The aim was to find the pressure for which Ba3Hf3Al2 (P-4m2) has a lattice parameter c of 8.96 Å, to a tolerance of 0.02 Å. Calculations were carried out with PBEsol in VASP 6.6.1. Runs are available at 0, 1.5, 3 and 6 GPa and at no other settings.

At 0 GPa, the initial run gave a value of 9.39 Å. The value obtained so far was too high. Since pressure usually shortens the lattice parameters, the next run used 1.5 GPa, which gave 9.25 Å. From a linear estimate through the last two runs, the target should be reached at roughly 4.6 GPa. At 6 GPa, the closest accessible setting, the value was 8.95 Å. With this value inside the tolerance, the search was concluded.

All of the runs discussed so far are collected in the following table, in the sequence in which they were performed.

| pressure (GPa) | c (Å) |
|---|---|
| 0 | 9.39 |
| 1.5 | 9.25 |
| 6 | 8.95 |